The question is which strain along [0001] under uniaxial stress gives YScInN3 (P3m1) a minimum optical phonon frequency of 107.9 cm⁻¹, within 0.5 cm⁻¹. It is answered by calculations with PBEsol, carried out in VASP. Calculations are available only at the following settings: -3, -2, -1 and 0 %.

A first calculation at 0 % gives 104.7 cm⁻¹. With the first value too low at an end of the available range, all remaining settings lie on one side of it. Next comes −1 %, at which the result is 108.2 cm⁻¹. This is within the tolerance, and the search ends after two runs. By interpolation, the value would be exactly 107.9 cm⁻¹ at about −0.91 %.